Using WC in FLEUR MaX-R8.1, I calculate the band gap of 13 crystals that contain selenium one by one until one comes to 2.19 eV, within 0.09 eV. For the structures themselves I relied on a prior relaxation with PBEsol.

The mean atomic mass is known for all candidates. The table below shows it.

```
candidate       structure  mean atomic mass (u)
Ba3SeS2             P-3m1                    93
Pb4TeSeS2              Pm                   137
MgHg2SeS2            P3m1                    95
Zn3HgTe2SeS          P3m1                    95
ZrSe2            fluorite                    83
K2Se         antifluorite                    52
MgZn3Se2S2           P3m1                    55
Ge2SeS               Pmm2                    64
Mg3HgSe4            P-43m                    74
MgHgSe2             P-6m2                    96
Cd4TeSe3             R-3m                   102
MgZnSe2               R3m                    62
Na4SeS             P4/mmm                    34
```

Earlier results for crystals that contain selenium show that those with a higher mean atomic mass mostly have a smaller band gap. I use this to choose the next candidate.

Starting with MgZn3Se2S2, I find 1.66 eV. I need a higher value, so I go to a crystal with a lower mean atomic mass. For Na4SeS, with 34 u, I get 2.18 eV. With this result I have found the crystal I was looking for.